Calculations with PBEsol in VASP 6.6.1 are used to locate the pressure at which the lattice parameter c of AlCuO2 (R-3m) equals 16.9264 Å to within 0.0100 Å. Runs are available only at 0, 4, 8, 12 and 16 GPa.

A first calculation at 16 GPa yields 16.7133 Å. The current value is too low, and pressure usually shortens the lattice parameters. This points to 12 GPa as the next setting. It gives 16.7605 Å. A straight line through the last two runs reaches the target at about -2.1 GPa. The nearest available setting, 0 GPa, gives 16.9265 Å. The search is complete after three runs, since this value is within the tolerance.